The target is a Young's modulus of 43.5 GPa, within 10.0 GPa, among 11 crystals of four elements. Each candidate is calculated separately with PET-OMAD-S in UPET.

Known values of mean nearest-neighbour distance from earlier calculations:

| candidate | structure | mean nearest-neighbour distance (Å) |
|---|---|---|
| Ta2WMoP4 | Pmm2 | 2.466 |
| MgCd3SeS3 | R3m | 2.494 |
| Mg6SbAsP2 | C2/m | 2.606 |
| K2TaVO6 | Fm-3m | 2.070 |
| Al2In3SbAs4 | Cm | 2.545 |
| ZrNb3CN3 | Amm2 | 2.168 |
| BeCd4Te3Se2 | Imm2 | 2.626 |
| CaGaSnH | P3m1 | 2.146 |
| Cs2HgSnTe4 | I-42m | 3.036 |
| Al4BiSbP2 | Pmm2 | 2.480 |
| Hf2TiNb2N5 | I4mm | 2.161 |

Earlier results for crystals of four elements show that those with a larger mean nearest-neighbour distance mostly have lower values of Young's modulus. This guides the choice.

The search starts with Hf2TiNb2N5: 378.0 GPa. This is more than the target, which points toward a larger mean nearest-neighbour distance. Cs2HgSnTe4, with 3.036 Å, gives 21.6 GPa. Too low. Moving to a smaller mean nearest-neighbour distance, the next candidate is BeCd4Te3Se2 (2.626 Å), which yields 44.8 GPa. After three runs, BeCd4Te3Se2 reaches the target with 44.8 GPa.